At which pressure does the lattice parameter a of NaI (rock salt) reach 6.291 Å, within 0.010 Å? We answer this with PET-OMAD-S calculations in UPET 0.3.1. The choice is restricted to the settings 0, 0.5, 1, 1.5 and 2 GPa, since runs are possible at these values only.

A first calculation at 0 GPa yields 6.409 Å. So far the value is too high. Since pressure usually shortens the lattice parameters, the next run moves to the side that this points to, with 1 GPa, and gives 6.291 Å. Since this lies within the tolerance, no further runs are needed.